The mean nearest-neighbour distance of ZnO (wurtzite) as a function of biaxial strain in the (0001) plane: locating the target

This part of the work searches over biaxial strain in the (0001) plane for ZnO (wurtzite) until its mean nearest-neighbour distance matches 1.9592 Å to within 0.0007 Å, using PBEsol calculations in the unnamed code. We can carry out the calculations at -2.4, -1.6, -0.8 and 0 %, and at no other settings.

The first run, at 0 %, gives 1.9688 Å.
So far the result is too high. Since stretching a crystal usually moves its atoms apart, we moved to -0.8 % next, and that gave 1.9635 Å.
The linear estimate from the two most recent runs is about -1.45 %, so we went to the nearest available setting, -1.6 %. That gives 1.9588 Å.
This meets the target of 1.9592 Å within the tolerance, and the search is finished.